Among 11 crystals of two elements, one is sought whose elastic constant C11 is 367.77 GPa within 10.00 GPa. Calculations with PBEsol in GPAW 26.7.0 are run on one candidate after another.

From earlier calculations, we already know the formation energy of every candidate. The table lists them.

```
candidate    structure  formation energy (eV/atom)
NiS          rock salt                       -0.32
NaAg         CsCl type                        0.13
TiO2          I4_1/amd                       -3.11
AlNi3       Cu3Au type                       -0.44
InCd3       Cu3Au type                        0.03
InGe       zinc blende                        0.29
LaBi         rock salt                       -1.07
CaO          rock salt                       -3.03
NbSi2           P6_222                       -0.66
SrSi2           P4_332                       -0.41
InC          rock salt                        1.42
```

For crystals of two elements, the formation energy and the elastic constant C11 have mostly moved in opposite directions in earlier results. So we pick candidates with that in mind. First up is InC, with an elastic constant C11 of 250.23 GPa. The value falls short, so we pick InGe, with a lower formation energy of 0.29 eV/atom. Its result is 43.60 GPa. InGe went the wrong way, which shows that the formation energy alone does not settle it. Since the result is too low, we turn to TiO2, which has a lower formation energy (-3.11 eV/atom). It gives 359.67 GPa. That fits the target of 367.77 GPa. The crystal is found after three runs.